The volume per atom of Na2ZnS2 (P2_1/c) should come to 21.501 Å³, within 0.020 Å³. I search over the strain along [100] under uniaxial stress, with PBE in VASP. The available settings are -4.5, -3, -1.5 and 0 %, and nothing in between.

Starting point 0 %. Result: 21.738 Å³.

I need to correct a value that is too high. Given that stretching a crystal usually gives it more volume, the setting to try is -3 %. It yields 21.501 Å³. This is close enough to 21.501 Å³. The search ends after two runs.